Among 9 crystals that contain magnesium, we looked for a mean nearest-neighbour distance of 2.490 Å to within 0.030 Å, calculating one candidate at a time with PBEsol in VASP.

The mean atomic mass was already known for every candidate and is listed below.

| candidate | structure | mean atomic mass (u) |
|---|---|---|
| LiMgN | Pnma | 15.1 |
| CaMg2P2O8 | R3m | 21.4 |
| Mg2BeCd4Se7 | R3m | 75.7 |
| MgZn5S6 | P31m | 45.3 |
| Mg2ZnHgO4 | P4mm | 47.3 |
| K2Mg2SbP | P4mm | 46.6 |
| Mg3Cu3Ag2 | C222 | 59.9 |
| MgCl2 | Pna2_1 | 31.7 |
| MgCl2 | Pnnm | 31.7 |

For crystals that contain magnesium, earlier results indicated that the mean nearest-neighbour distance is mostly larger where the mean atomic mass is higher. The choice was guided by this.

We started with CaMg2P2O8, which gave 1.668 Å.

The value was below the target. We moved to a higher mean atomic mass and took Mg2BeCd4Se7 (75.7 u), which gave 2.520 Å.

So this was the crystal in question, found after two runs.